We searched among 13 crystals of space group P-62m for one with a density of 9.325 g/cm³, within 0.200 g/cm³, calculating the density with PBEsol in VASP 6.6.1 for one candidate at a time. As a guide to the search, the table below lists the mean atomic mass of each candidate, which is already known.

| candidate | mean atomic mass (u) |
|---|---|
| Pd2Ge | 95.16 |
| InCu5 | 72.09 |
| Ru2Si | 76.74 |
| GaPd2 | 94.19 |
| Sc6GaTe2 | 66.07 |
| Hf3Sn3O2 | 115.45 |
| Nb2RuN3 | 54.82 |
| Hf3Co3SiGe2 | 98.40 |
| GaHg2 | 156.97 |
| Zr3Al3Cu2Pd | 65.35 |
| NbCrSi | 57.66 |
| TaV5N6 | 43.31 |
| Zr3Al3NiCu2 | 60.04 |

For crystals of space group P-62m, a higher mean atomic mass has mostly been found alongside a higher density in earlier results, which informed the order in which candidates were examined.

1. For the first candidate, Zr3Al3NiCu2, we obtain a density of 6.237 g/cm³.
2. This is below the target, so we turned to a crystal with a higher mean atomic mass, namely Pd2Ge (95.16 u), which gives 10.722 g/cm³.
3. Going by a linear estimate through the last two results, the target lies at a mean atomic mass near 84.22 u. Among the remaining crystals, Ru2Si is closest with 76.74 u, and it gives 9.620 g/cm³.
4. A straight line through the last two results puts the target at a mean atomic mass of about 71.81 u. Of the candidates left, InCu5 comes nearest, with 72.09 u. It gives 9.294 g/cm³.

With agreement within the tolerance, this crystal is the one sought, found after four runs.